The task is to find, among 12 crystals that contain aluminium, one with an elastic constant C11 of 226 GPa, within 10 GPa. Candidates are calculated one after another with PET-OMAD-S+D3(BJ) in UPET. For each candidate, the formation energy is available from earlier calculations:

| candidate | formation energy (eV/atom) |
|---|---|
| AlGaInP3 (P3m1) | −0.329 |
| ScAl2InN4 (P-42m) | −1.168 |
| ScAl2GaN4 (P-42m) | −1.320 |
| Al3SbP2 (P3m1) | −0.292 |
| YScAl2N4 (R-3m) | −1.652 |
| AlP (zinc blende) | −0.512 |
| AlGaIn4P6 (P3m1) | −0.220 |
| Al2SeS (P6_3mc) | −0.737 |
| YAl2GaN4 (P-42m) | −1.190 |
| AlB5P6 (P-6m2) | 0.414 |
| YScAl2N4 (P-42m) | −1.472 |
| Y2Al5InN8 (R-3m) | −1.240 |

The choice is guided by earlier results for crystals that contain aluminium, in which a higher formation energy mostly goes with a lower elastic constant C11. Starting with AlGaInP3, we obtain 133 GPa. The result lies below the target, so we pick Al2SeS, whose formation energy of −0.737 eV/atom is lower. Its result is 101 GPa. This goes against the rule: Al2SeS is further from the target, not closer. The formation energy evidently does not decide everything, and the search goes on. Because the last result is too low, the next choice is YScAl2N4 (P-42m), a crystal with a lower formation energy (−1.472 eV/atom). It gives 226 GPa. This matches the target of 226 GPa within the tolerance, so this crystal is the one we were looking for, found after three runs.